Aim: among 10 crystals of space group R3m that contain phosphorus, find one with a maximum zone-centre phonon frequency without LO shift of 288 cm⁻¹ (tolerance 20 cm⁻¹). Each candidate is calculated in turn with PBEsol, using GPAW. Table of volumes per atom for the candidates, taken from earlier calculations:

<table>
<tr><th>candidate</th><th>volume per atom (Å³)</th></tr>
<tr><td>CdSnP2</td><td>25.2</td></tr>
<tr><td>AgPO3</td><td>13.7</td></tr>
<tr><td>Al2PN</td><td>15.0</td></tr>
<tr><td>CdSnBiP</td><td>30.5</td></tr>
<tr><td>ScCdPS</td><td>24.9</td></tr>
<tr><td>Mg2PCl</td><td>24.8</td></tr>
<tr><td>Cd2PI</td><td>30.7</td></tr>
<tr><td>TlBAsP</td><td>19.7</td></tr>
<tr><td>InBSbP</td><td>21.4</td></tr>
<tr><td>AlCdPS</td><td>22.2</td></tr>
</table>

In earlier results for crystals of space group R3m that contain phosphorus, a lower maximum zone-centre phonon frequency without LO shift was mostly found together with a larger volume per atom. This steers the choice.

Started with Al2PN. Its maximum zone-centre phonon frequency without LO shift comes out at 647 cm⁻¹. The value is too high, so the next pick has a larger volume per atom. AlCdPS, with 22.2 Å³, gives 422 cm⁻¹. A straight line through the last two results puts the target at a volume per atom of about 26.5 Å³. Nearest of those left is CdSnP2, at 25.2 Å³, and it gives 327 cm⁻¹. Too high, so next a crystal with a larger volume per atom: CdSnBiP (volume per atom 30.5 Å³), which gives 300 cm⁻¹. This is the crystal sought (target 288 cm⁻¹). Search stopped after four runs.